Selecting crystals of space group P2/m by their maximum zone-centre phonon frequency without LO shift

We looked for a maximum zone-centre phonon frequency without LO shift of 270.73 cm⁻¹, within 10.00 cm⁻¹, among 8 crystals of space group P2/m. One candidate at a time was calculated with PBE in the unnamed code. The mean atomic mass of each candidate is already known and is listed below.

```
candidate,mean atomic mass (u)
Y4P3F3,50.6
Sn4Te2SeS,105.1
Ge4Te2SeS,82.1
Ti2SiGe,49.1
Ge3Sn,84.1
Zr3GeO8,39.5
Fe3CoNi8,58.0
Pb4Te2SeS,149.4
```

In earlier results for crystals of space group P2/m, crystals whose mean atomic mass is higher mostly have a lower maximum zone-centre phonon frequency without LO shift. We rely on this trend when selecting candidates.

The first candidate was Ge4Te2SeS, with a maximum zone-centre phonon frequency without LO shift of 171.64 cm⁻¹.

The last result fell short of the target. We therefore moved to a lower mean atomic mass and calculated Fe3CoNi8 (58.0 u), obtaining 274.59 cm⁻¹.

It is therefore the crystal that was looked for. The search required two runs.